### A search among crystals of the CdI2 type for a chosen density

We look among 11 crystals of the CdI2 type for one with a density of 2.9 g/cm³, within 0.6 g/cm³. The density is calculated with PBE in VASP 6.6.1, one candidate after another.

Before the search begins, the mean atomic mass is known for all candidates. The values are listed below.

```
candidate  mean atomic mass (u)
Zn2O                         49
Zr2B                         64
RhIr2                       162
Al2C                         22
SmO2                         61
Sr2Ru                        92
SrOs2                       156
LiBe2                         8
TaHg2                       194
WSi2                         80
Na2N                         20
```

To guide the choice, we rely on earlier results for crystals of the CdI2 type: in these, a higher mean atomic mass is mostly found together with a higher density.

1. The search opens with Na2N, which gives 1.6 g/cm³.
2. To raise the value, the next candidate is Al2C, with a higher mean atomic mass, namely 22 u. Its result is 3.0 g/cm³.

With this value inside the tolerance, the search is complete after two runs, and this crystal is the one sought.